We are given 15 crystals of three elements. We look for one whose volume per atom equals 17.3 Å³ to within 0.9 Å³. Each candidate is calculated separately with LDA in CP2K 2026.2. The following table lists the mean atomic mass of each candidate, which is known beforehand.

| candidate | mean atomic mass (u) |
|---|---|
| Ge4Sn3C3 (Cm) | 68.3 |
| K3Na5S4 (P-43m) | 30.0 |
| SiGeSn2 (P2_1/m) | 84.5 |
| AlGa3Sb4 (R3m) | 90.4 |
| La2I3Br3 (Amm2) | 112.3 |
| AlB3P4 (Imm2) | 22.9 |
| B4PN3 (P-6m2) | 14.5 |
| VSnS4 (P-3m1) | 49.6 |
| SbSI (Pnma) | 93.6 |
| AlInP2 (I-42d) | 50.9 |
| ZrTi2N3 (C2/c) | 38.2 |
| MgSnSb2 (R3m) | 96.6 |
| Si3GeC4 (Pmm2) | 25.6 |
| AlCuAg (P3m1) | 66.1 |
| CdSnS2 (R-3m) | 73.8 |

Earlier results give us a guide for crystals of three elements. The mean atomic mass and the volume per atom mostly rise together in them. So a higher mean atomic mass points to a larger volume per atom.

1. The first candidate is B4PN3. Its volume per atom comes out as 10.4 Å³.
2. The result falls short of the target. The next candidate should have a higher mean atomic mass. We take ZrTi2N3, whose mean atomic mass is 38.2 u, and obtain 10.0 Å³.
3. This is unexpected. The result for ZrTi2N3 is further from the target, although its mean atomic mass pointed the other way. Other factors besides the mean atomic mass must matter. We carry on. We are below the target. We therefore move to a higher mean atomic mass. The candidate Ge4Sn3C3 has 68.3 u and gives 17.8 Å³.

The result agrees with the target 17.3 Å³ within the tolerance. The search ends with this crystal after three runs.